Task: find the strain along [010] under uniaxial stress at which the uniaxial stress of ScTiN2 (Pmmn) reaches −10.96 GPa, within 0.90 GPa. Each run calculates the uniaxial stress with PET-MAD-S 1.6 in UPET. The available settings are -2, -1, +1 and +2 %. Runs at other settings are not possible.

The first run, at −1 %, gives −5.10 GPa. So far the value is too high. Given that more stretching needs more tensile stress, −2 % is run next and produces −10.54 GPa. This is within the tolerance, so the search ends.